Finding the biaxial strain in the plane normal to [001] that gives ScAl3 (Cu3Au type) a chosen shortest interatomic distance

What biaxial strain in the plane normal to [001] brings the shortest interatomic distance of ScAl3 (Cu3Au type) to 2.923 Å? We accept anything within 0.001 Å and find it with PBE calculations in the unnamed plane-wave code. The settings we can run are 0, +0.6, +1.2, +1.8, +2.4 and +3 %, and those are the only ones available to us.

First we try 0 %. The result is 2.904 Å. Here the physics tells us where to go: stretching a crystal usually moves its atoms apart. Our value is too low, so we step to +1.2 % and get 2.914 Å.

A straight line through the two most recent points crosses the target at about +2.28 %. Running at the nearest setting, +2.4 %, gives 2.923 Å. That is within the tolerance, and the search stops after three runs.